## Which of the films that contain lead has the ionisation energy we want

I used PBEsol in VASP to find which of 9 films that contain lead reaches an ionisation energy of 5.080 eV. The tolerance was 0.030 eV, and each run covered one candidate. The structures were not relaxed with the method used here. That step was done with PBE. Here is the band gap of each candidate, taken from earlier calculations.

```
candidate       crystal structure    film  band gap (eV)
Pb3Te2S(10-10)              P-3m1  11.7 Å           0.39
GePb2C(11-20)                 R3m   4.1 Å           0.45
CdPbTeS(11-20)                R3m   6.4 Å           1.80
SnPb4SeS4(100)               I4mm   8.5 Å           1.18
Sn4PbTe5(110)              I4/mmm   9.7 Å           0.40
SnPbO2(11-20)                 R3m   5.7 Å           1.02
SnPbSeS(11-20)                R3m   8.5 Å           1.01
PbSb2O6(11-20)              P-31m  10.8 Å           2.24
Pb6SeS5(110)                 P2/m  11.1 Å           0.81
```

Earlier results for films that contain lead show that those with a larger band gap mostly have a higher ionisation energy. I used that to choose among the candidates.

The first candidate is Pb6SeS5(110). Its ionisation energy comes out as 4.925 eV. Too low, so I picked SnPbSeS(11-20), whose band gap is larger at 1.01 eV. Its result is 4.569 eV. With SnPbSeS(11-20), the rule of thumb failed. Other factors besides band gap matter here. Since the result is below the target, we pick SnPbO2(11-20), with a larger band gap of 1.02 eV. Result: 4.379 eV. The rule of thumb doesn't hold for SnPbO2(11-20). Its result moved away from the target, so band gap is not the whole story. To bring the value up, we choose a crystal with a larger band gap, namely CdPbTeS(11-20) (1.80 eV). The result is 5.090 eV. That settles it, after four runs in total.